For Ta2NbCr3C6 (Pmmm), the strain along [010] under uniaxial stress is sought at which the volume per atom equals 9.97 Å³ to within 0.01 Å³. The runs are done with PBEsol in Quantum ESPRESSO. Runs are available only at -0.75, 0, +0.75 and +1.5 %.

A first calculation at 0 % yields 10.02 Å³. It is known that stretching a crystal usually gives it more volume. The value so far being too high, -0.75 % was chosen next and gave 9.97 Å³. The target of 9.97 Å³ is met within the tolerance, and the search is complete.